# Exercise: setting the minimum direct gap of AlPO4 (I-4) by changing the strain along [110] under uniaxial stress

In this exercise, we look for the strain along [110] under uniaxial stress at which AlPO4 (I-4) has a minimum direct gap of 5.920 eV, to within 0.005 eV. The calculations use revPBE in GPAW. All calculations start from structures relaxed beforehand with PBEsol. The settings you can choose from are -1.2, 0, +1.2 and +2.4 %, and nothing in between can be run.

Our first run is at +1.2 %. The result is 5.959 eV. The value lies above the target, and one run alone does not show the direction. So we also calculate at −1.2 % and get 6.025 eV. A straight line through the last two runs reaches the target at about +2.6 %. The nearest available setting is +2.4 %, which gives 5.918 eV. We are within the tolerance now, so the search stops here after three runs.